**Screening crystals that contain zirconium for a target maximum zone-centre phonon frequency without LO shift**

We search 14 crystals that contain zirconium for a maximum zone-centre phonon frequency without LO shift of 445 cm⁻¹, allowing 10 cm⁻¹. The candidates are calculated one after another with PET-OMat-S, using UPET. The volume per atom of the candidates, from earlier calculations, is as follows.

| candidate | structure | volume per atom (Å³) |
|---|---|---|
| ZrTiV2N4 | Pmm2 | 9.96 |
| ZrCd3 | Cu3Au type | 21.66 |
| ZrNb2Mo2N5 | Imm2 | 10.99 |
| LuZrPt4 | F-43m | 18.04 |
| ZrTiMo2Si4 | Pmm2 | 15.72 |
| ZrTiW2N4 | Pmm2 | 10.54 |
| ZrHf3N4 | Pm-3m | 11.77 |
| ZrTa3Si3Ge | Pm | 16.28 |
| ZrPt7Si5Ge3 | Pm | 16.45 |
| Zr6TiN7 | R-3m | 11.78 |
| ZrNi2PdSi4 | Pm | 14.38 |
| ZrHfCr4N6 | P3m1 | 9.88 |
| Zr3HfSi4 | Pm | 17.58 |
| ZrTiN2 | P4/mmm | 11.02 |

For crystals that contain zirconium, earlier results show that volume per atom and maximum zone-centre phonon frequency without LO shift mostly move in opposite directions: a larger volume per atom usually means a lower maximum zone-centre phonon frequency without LO shift. The choice follows from this. The search starts with ZrTiW2N4, which gives 620 cm⁻¹. The value exceeds the target, which points to a crystal with a larger volume per atom. ZrTiMo2Si4 has 15.72 Å³, and its calculation gives 391 cm⁻¹. A straight line through the last two results puts the target at a volume per atom of about 14.50 Å³. Among the remaining candidates, ZrNi2PdSi4 comes nearest, with 14.38 Å³, and gives 439 cm⁻¹. This crystal meets the target of 445 cm⁻¹ within the tolerance, so it is the one we wanted.